## Choosing the strain along [001] under uniaxial stress for a set volume per atom in Bi4AsIO4 (C2/m)

The question is which strain along [001] under uniaxial stress brings the volume per atom of Bi4AsIO4 (C2/m) to 20.18 Å³ within 0.02 Å³. It is answered by runs with r2SCAN in the unnamed code. Results can be obtained at -1.5, -0.75, 0, +0.75 and +1.5 % only.

The search begins at 0 %, which gives 20.36 Å³.

So far the value is too high. It is known that stretching a crystal usually gives it more volume. This points to -1.5 % as the next setting. The result is 20.19 Å³.

The result is close enough to the target. No further runs are needed.